The task is to find the biaxial strain in the (0001) plane that brings the volume per atom of Ag (hcp) to 17.375 Å³, within 0.020 Å³. Each run uses PET-MAD-S 1.6 in UPET. Runs are possible at -0.5, 0, +0.5 and +1 % only.

The search begins at 0 %, which yields 17.469 Å³. The value so far is too high. Since stretching a crystal usually gives it more volume, the search moves to −0.5 %, which gives 17.362 Å³. This result is close enough to 17.375 Å³, and the search ends after two runs. Between the runs, interpolation gives about −0.439 % for exactly 17.375 Å³.